Finding the biaxial strain in the (010) plane that gives PdPt3Si3Ge (Pm) the wanted mean nearest-neighbour distance

At which biaxial strain in the (010) plane does the mean nearest-neighbour distance of PdPt3Si3Ge (Pm) reach 2.4377 Å, within 0.0020 Å? I answer this question with PBEsol calculations in SIESTA. The settings at which I am able to carry out runs are -3, -1.5, 0, +1.5 and +3 %.

At 0 % the calculation gives 2.4451 Å.

My result is too high at this point. Since stretching a crystal usually moves its atoms apart, the next setting should be -3 %. It gives 2.4297 Å.

A linear estimate based on the last two runs gives about -1.4 %. Since -1.5 % is the nearest setting available, I run it and find 2.4369 Å.

The result is close enough to the target, so I end the search after three runs.